The target is a distance to the site's neighbours of 2.555 Å for Nb2CS2 (sheet), with a tolerance of 0.003 Å. We vary the share of S replaced by P and calculate each setting with PET-OMAD-S in UPET 0.3.1. The choice is limited to 0, 7.14, 12.5 and 25 %. Runs at other settings are not possible.

Our starting point is 12.5 %, which gives 2.530 Å. The result lies below the target, but a single run says nothing about the direction. A second run at 0 % gives 2.488 Å.

The last two points, joined by a straight line, suggest about 19.9 %. We take the nearest available setting, 25 %, which gives 2.555 Å. This meets the target of 2.555 Å within the tolerance, so no further runs are needed.

The following table gathers the runs described so far, in the sequence in which they were made.

```json
[
  {"share replaced (%)": 12.5, "mean distance to neighbours (Å)": 2.530},
  {"share replaced (%)": 0, "mean distance to neighbours (Å)": 2.488},
  {"share replaced (%)": 25, "mean distance to neighbours (Å)": 2.555}
]
```